### Formation energy of crystals of three elements: search for a target value

The aim was to find which of 15 crystals of three elements had a formation energy of 0.412 eV/atom, within 0.100 eV/atom. The formation energy was calculated for one candidate at a time with LDA in VASP.

Each candidate's volume per atom, known from previous calculations, is shown in the table below.

| candidate | structure | volume per atom (Å³) |
|---|---|---|
| NiPdSi | half-Heusler | 13.763 |
| Ni2Cu11Ag3 | P3m1 | 11.937 |
| Ta4Al11Pt | C222 | 15.302 |
| Bi2SeO2 | I4/mmm | 17.824 |
| AlB2Sb3 | P3m1 | 20.859 |
| YSc4N5 | R-3m | 11.510 |
| Ti4ZnPt | C2/m | 15.085 |
| CdSnO3 | R-3 | 12.678 |
| AlGaO3 | C2/m | 9.646 |
| Si3Sn4Pb | Pmm2 | 28.867 |
| VMnS4 | Cmmm | 15.576 |
| HfNbN2 | P4/mmm | 10.732 |
| ZrTi3Si4 | Pmmm | 14.695 |
| YNiPt4 | Cmmm | 16.425 |
| ZrPt2Si3 | Pmc2_1 | 15.795 |

Earlier results for crystals of three elements showed that those with a larger volume per atom mostly had a higher formation energy. This guided the choice of candidates.

For ZrTi3Si4, the first candidate, the formation energy came out as −0.605 eV/atom.

Too low, so the search moved to a larger volume per atom, choosing AlB2Sb3 at 20.859 Å³. It gave 0.374 eV/atom.

With 0.374 eV/atom, AlB2Sb3 was within the tolerance. The search ended after two runs.